### A screen of crystals that contain sodium by band gap

This brief searches 15 crystals that contain sodium for one whose band gap is 0.6 eV, to within 0.1 eV. Each candidate is calculated in turn with PBE, using GPAW. The formation energy of each candidate is known from earlier calculations and is listed below.

| candidate | structure | formation energy (eV/atom) |
|---|---|---|
| Na4NCl | P-6m2 | -0.237 |
| Na5SrCaP3 | I-4m2 | -0.554 |
| NaFeNiAs2 | I-4m2 | -0.308 |
| Na2LiCo3O6 | C2/m | -1.331 |
| NaLaTi2O6 | I-42m | -3.001 |
| RbNaSe | Cmcm | -0.926 |
| NaAgGeS3 | P2_1 | -0.538 |
| Na3Au3Sb2 | R-3m | -0.378 |
| NaLiMn2Se4 | Pm | -0.544 |
| Na2Ga2SeS3 | Pm | -0.547 |
| NaAg3Ge2S6 | P1 | -0.381 |
| Na2NiO2 | Immm | -1.175 |
| NaCoCuS2 | P3m1 | -0.481 |
| Na2ZnO2 | Ibam | -1.341 |
| Na3Li4AgSe4 | P-43m | -0.992 |

Among crystals that contain sodium, a higher formation energy mostly goes with a smaller band gap, according to earlier results. The search uses this to choose the next candidate.

For RbNaSe, the first candidate, the calculated band gap is 1.2 eV.

This is too high, so a crystal with a higher formation energy is tried next: Na3Au3Sb2, whose formation energy is -0.378 eV/atom. It gives 0.0 eV.

A linear estimate based on the last two results points to a formation energy of about -0.652 eV/atom, and Na5SrCaP3, the nearest remaining candidate at -0.554 eV/atom, yields 0.7 eV.

That matches the target of 0.6 eV, so this is the crystal that was sought.